This search varies the share of Pt replaced by Ir for Pt (fcc) until its longitudinal speed of sound comes within 0.07 km/s of 5.61 km/s. Each run uses PBEsol in Quantum ESPRESSO 7.5. Runs are possible only at 0, 25, 50, 75 and 100 %.

We start at 75 % and get 5.24 km/s.

That is too low. One run does not show which way to go, so a second run follows at 100 %. It gives 5.60 km/s.

This lies within the tolerance, so the search ends after two runs.